Goal: find the strain along [001] under uniaxial stress at which SrCuO2 (P4/mmm) has a uniaxial stress of 1.223 GPa, give or take 0.200 GPa. Method: PBEsol in VASP 6.6.1. The runs are limited to the following settings: -1.5, -0.75, +0.75 and +1.5 %.

First run at +1.5 %: 2.370 GPa.
The value so far is too high. Since more stretching needs more tensile stress, the next run goes to -0.75 %, which gives -1.236 GPa.
A straight line through the last two runs reaches the target at about +0.78 %. The nearest available setting is +0.75 %, which gives 1.199 GPa.
That meets the target of 1.223 GPa within the tolerance. The search is finished.